Among 10 crystals of space group Imm2, we look for a band gap of 0.410 eV, within 0.060 eV. Calculations with PBEsol in GPAW 26.7.0 with local orbitals test the candidates one after another. The structures were relaxed beforehand with r2SCAN, a different method.

The table lists the known mean atomic mass of each candidate:

| candidate | mean atomic mass (u) |
|---|---|
| GeBi2Te2S2 | 115.7 |
| In2GeTe2S2 | 88.8 |
| Cd3SeS2 | 80.1 |
| SiGe2SnO8 | 35.0 |
| Ga2InSbAs2 | 87.6 |
| GeAs2Te2S2 | 77.4 |
| GeSn | 95.7 |
| ZnCd2Te2Se | 104.1 |
| Al2InSbAs2 | 73.4 |
| Zr2SiSnO8 | 38.1 |

The choice is guided by earlier results. In crystals of space group Imm2, a higher mean atomic mass mostly comes with a smaller band gap.

For SiGe2SnO8, the first candidate, the calculation gives 1.619 eV. Too high. We move to a higher mean atomic mass and pick Al2InSbAs2 (73.4 u). The result is 0.407 eV. Close enough. This is the crystal with a result near 0.410 eV, and no more candidates are needed.